**Picking one of the films that contain tellurium by its ionisation energy**

We want to find, among 9 films that contain tellurium, one with an ionisation energy of 5.403 eV, give or take 0.040 eV. I calculate the ionisation energy with PBEsol in GPAW for one candidate after the other. These values were computed on structures that had already been relaxed with PBE. Here is the band gap of each candidate, as known from earlier calculations:

| candidate | crystal structure | film | band gap (eV) |
|---|---|---|---|
| ZnTe(110) | zinc blende | 6.5 Å | 1.7 |
| Pb3TeSeS(11-20) | P3m1 | 4.4 Å | 1.5 |
| Cd4Te3Se(010) | Cm | 6.9 Å | 1.7 |
| CdTe(10-10) | wurtzite | 4.0 Å | 1.9 |
| Zn4TeS3(10-10) | – | 13 Å, Te at the surface | 0.7 |
| HgCdTe2(11-20) | – | 7 Å, Te at the surface | 1.0 |
| Zn4TeSe2S(11-20) | P3m1 | 8.2 Å | 1.9 |
| AgInTe2(100) | P-42_1m | 11.0 Å | 0.4 |
| SnPbTeSe(11-20) | R3m | 4.5 Å | 1.2 |

For films that contain tellurium, earlier results suggest that the band gap and the ionisation energy mostly rise together: a larger band gap tends to mean a higher ionisation energy. I chose the candidates with this in mind.

First came ZnTe(110). Its ionisation energy came out at 5.296 eV.

Since the result is below the target, I moved to a larger band gap and took CdTe(10-10) (1.9 eV), which gave 5.389 eV.

Since that is close enough to 5.403 eV, this crystal is the one the search was meant to find, and the search ends after two runs.